### In search of the right biaxial strain in the (001) plane: the band gap of VCoSi (half-Heusler)

Calculations with LDA, performed in CP2K, are used to locate the biaxial strain in the (001) plane at which VCoSi (half-Heusler) has a band gap of 0.321 eV, within 0.008 eV. Calculations are available only at the following settings: 0, +1, +2 and +3 %.

The first run, at 0 %, gives 0.488 eV. Since the first run already used an extreme setting and its result came out too high, there was no choice about the direction of the next step. That step was +1 %, with a result of 0.427 eV. A straight line through the last two runs reaches the target at about +2.7 %. The nearest available setting is +3 %, which gives 0.319 eV. This meets the target within the tolerance, and three runs were needed in all.